What strain along [100] under uniaxial stress gives SiGe7 (Cm) the volume per atom we are after

To find the strain along [100] under uniaxial stress at which SiGe7 (Cm) has a volume per atom of 22.395 Å³ (within 0.020 Å³), I did a series of Tersoff runs with LAMMPS. We can run at 0, +0.75, +1.5 and +2.25 %, but not at anything in between or beyond those.

The first run, at 0 %, gave 22.276 Å³.

So far the value had come out too low. As stretching a crystal usually gives it more volume, the sensible next step was +0.75 %, and that run gave 22.385 Å³. That falls within the tolerance, so no further runs were needed.